## Biaxial strain in the (010) plane as a control on the mean nearest-neighbour distance of Na2SiO3 (Cmc2_1)

The task: find the biaxial strain in the (010) plane at which Na2SiO3 (Cmc2_1) has a mean nearest-neighbour distance of 1.8431 Å, within 0.0010 Å. We calculate with PBEsol in VASP. The answer has to come from a fixed set of settings, because runs are possible only at -2.4, -1.2, 0, +1.2 and +2.4 %.

At +1.2 %, our first run yields 1.8547 Å. The last value is too high, and stretching a crystal usually moves its atoms apart. So we step to 0 %, where the calculation returns 1.8508 Å. The last two runs, joined by a straight line, put the target at about −2.4 %. We take −2.4 % as the nearest setting and find 1.8352 Å. A linear estimate from the last two runs points to about −1.2 %. We run at −1.2 %, the closest setting we have, and get 1.8427 Å. This hits the target. The answer is −1.2 %, with 1.8427 Å.